This section finds the biaxial strain in the (111) plane at which the volume per atom of ZnO (zinc blende) comes to 12.17 Å³, within 0.01 Å³, using calculations with PBE in VASP. Calculations are available only at -1.5, -1, -0.5 and 0 %.

The search begins at 0 %, which gives 12.40 Å³. The value found up to this point is too high. Stretching a crystal usually gives it more volume, so the search moves to −1 %, where the result is 12.25 Å³. Drawing a straight line through the last two results puts the target near −1.53 %. The run is made at −1.5 %, the nearest available setting, and gives 12.18 Å³. That is close enough to the target of 12.17 Å³, and the search stops here.